Here is our question. Which of 10 films that contain gallium has a band gap of 1.950 eV, within 0.100 eV? We calculate the band gap for one candidate at a time, using PBEsol in VASP. We already know the mean nearest-neighbour distance for every candidate from earlier calculations. Here they are.

```
candidate           crystal structure   film  mean nearest-neighbour distance (Å)
GaAl3N4(100)                   Pmn2_1  7.8 Å                                 1.85
Ga2In2SbAs3(11-20)                R3m  4.2 Å                                 2.51
Ga2O3(0001)                      R-3c  9.0 Å                                 1.88
Al2GaSb2As(010)                  Imm2  6.4 Å                                 2.55
AlGa2Sb3(100)                    Imm2  6.5 Å                                 2.65
Ga2InCuO4(11-20)                P-6m2  4.5 Å                                 1.89
Al2GaP2N(100)                    Imm2  3.6 Å                                 2.08
LiGaO2(100)                    Pna2_1  8.1 Å                                 1.81
GaPO4(100)                        I-4  4.9 Å                                 1.58
AlGaInN3(11-20)                  P3m1  9.8 Å                                 1.91
```

For films that contain gallium, a larger mean nearest-neighbour distance mostly goes with a smaller band gap. Earlier results show this. It helps us pick the next candidate.

The search starts at Ga2InCuO4(11-20). There the band gap is 0.371 eV.

This result is too low. So we pick a crystal with a smaller mean nearest-neighbour distance. We choose GaPO4(100), whose mean nearest-neighbour distance is 1.58 Å. It gives 3.029 eV.

A linear estimate from the last two results places the target near a mean nearest-neighbour distance of 1.71 Å. The closest remaining candidate is LiGaO2(100), at 1.81 Å, giving 1.992 eV.

So this crystal matches the target of 1.950 eV. We can stop the search now.